Finding the biaxial strain in the (001) plane that gives GaAlN2 (Pmn2_1) a chosen minimum direct gap

At which biaxial strain in the (001) plane does the minimum direct gap of GaAlN2 (Pmn2_1) reach 3.184 eV, within 0.010 eV? This is answered by calculations with r2SCAN in GPAW. Structural relaxation was not part of these runs. It had been done before, with PBE. Within this protocol, a run can be made at each of -0.8, 0, +0.8 and +1.6 %, and at no setting outside this list.

A first calculation at 0 % returns 3.370 eV. A second run at -0.8 % is needed, as the value is too high and one point alone cannot show which way to go. It yields 3.420 eV. The value moved away from the target. We therefore go to the other side, to +0.8 %, and obtain 3.311 eV. The change was in the right sense but too small. A run further along, at +1.6 %, returns 3.179 eV. The result lies close enough to the target of 3.184 eV, and the search stops after four runs. An exact value of 3.184 eV would, by interpolation, lie at about +1.570 %.